The aim is to determine the biaxial strain in the (100) plane at which the density of Zr6HfCN6 (Cm) reaches 8.062 g/cm³ to within 0.020 g/cm³. The question is addressed through calculations with PET-MAD-S 1.6 in UPET. Runs were possible at -1.5, -0.75, 0, +0.75 and +1.5 % only, and the discussion below is confined to these settings.

As a starting point, the calculation at 0 % gives 7.977 g/cm³. At -0.75 %, the calculation gives 8.071 g/cm³. This setting was selected because the preceding value was too low and because stretching a crystal usually lowers its density. The deviation from the target is within the tolerance. The search is accordingly complete after two runs. By interpolation between the results, the setting for exactly 8.062 g/cm³ is estimated at about -0.678 %.